# Search over share of Si replaced by Ge for a target density of HfSiS (P4/nmm)

At which share of Si replaced by Ge does the density of HfSiS (P4/nmm) reach 8.1 g/cm³, within 0.1 g/cm³? Calculations with PET-OMAD-S in UPET answer this. Results can be obtained at 0, 25, 50, 75 and 100 % only.

The search begins at 100 %, which gives 9.3 g/cm³. The first run used an end setting. Its result is too high. So the remaining candidates all lie on one side. The run at 75 % comes next. It yields 9.0 g/cm³. A linear estimate from the last two runs puts the target at about 0 %. The closest setting on offer is 0 %. It gives 8.1 g/cm³. This lies within the tolerance. The search ends after three runs.

The following table gives all runs in sequence.

```
share replaced (%)  density (g/cm³)
100                             9.3
75                              9.0
0                               8.1
```